### Finding the pressure that gives AlGa2BN4 (P3m1) a target band gap

For AlGa2BN4 (P3m1), we search for the pressure that gives a band gap of 3.212 eV within 0.010 eV, using PBEsol in Quantum ESPRESSO. For this question, the data set offers runs at 0, 2, 4, 6 and 8 GPa and nowhere else.

The search begins at 0 GPa, which gives 3.026 eV. The search opens at the extreme setting, and the result falls short of the target. Settings on one side are all that is left, and the next run, at 4 GPa, yields 3.148 eV.

Drawing a straight line through the last two results, we expect the target at about 6.1 GPa. The run at 6 GPa, the nearest option, yields 3.205 eV. This value falls within the tolerance of the target, so the search ends here after three runs.